At which strain along [001] under uniaxial stress does the mean nearest-neighbour distance of SrTiO3 (cubic perovskite) come to 2.081 Å, within 0.001 Å? I used LDA calculations in Quantum ESPRESSO to find out. Calculations are possible at -3, -2, -1 and 0 % only, and at no other setting.

A first calculation at -2 % gives 2.073 Å. The current value is too low. From physics, stretching a crystal usually moves its atoms apart. The next setting is therefore -1 %, and there the value is 2.081 Å. With this result the search is finished, after two runs in total.